The task: among 16 crystals of space group R3m that contain phosphorus, find one whose effective hole mass is 0.253 mₑ, within 0.006 mₑ. We run PBE in VASP for one crystal at a time. From earlier calculations, each candidate has a known minimum direct gap. The table collects them.

<table>
<tr><th>candidate</th><th>minimum direct gap (eV)</th></tr>
<tr><td>Al2In2AsP3</td><td>1.230</td></tr>
<tr><td>InBSbP</td><td>0.519</td></tr>
<tr><td>AlGa3InP5</td><td>1.123</td></tr>
<tr><td>Al4Sb2AsP</td><td>0.400</td></tr>
<tr><td>AlGa4P5</td><td>1.651</td></tr>
<tr><td>AlGa3P4</td><td>1.668</td></tr>
<tr><td>AlBSbP</td><td>1.406</td></tr>
<tr><td>AlGa3As2P2</td><td>0.955</td></tr>
<tr><td>Al3Ga4As4P3</td><td>0.955</td></tr>
<tr><td>Al4GaP5</td><td>2.090</td></tr>
<tr><td>Al5SbAs2P2</td><td>0.616</td></tr>
<tr><td>Al5Ga2As5P2</td><td>1.131</td></tr>
<tr><td>Al3In2P5</td><td>1.617</td></tr>
<tr><td>GaBSbP</td><td>1.074</td></tr>
<tr><td>Al6GaP7</td><td>2.121</td></tr>
<tr><td>Ga7As2P5</td><td>0.994</td></tr>
</table>

Among crystals of space group R3m that contain phosphorus, a larger minimum direct gap mostly goes with a larger effective hole mass, according to earlier results. That helps us pick the next candidate. We begin with Al3Ga4As4P3 and get 0.177 mₑ. The result is too low. We move to a larger minimum direct gap and take AlGa4P5 (1.651 eV). It gives 0.225 mₑ. The linear estimate from the last two results is a minimum direct gap of about 2.057 eV. Al4GaP5, at 2.090 eV, is the nearest one left. Its result is 0.318 mₑ. A linear estimate through the last two points gives a minimum direct gap of about 1.783 eV. Among the remaining crystals, AlGa3P4 is nearest (1.668 eV). We get 0.255 mₑ. That is close enough to 0.253 mₑ. This crystal is the one we wanted.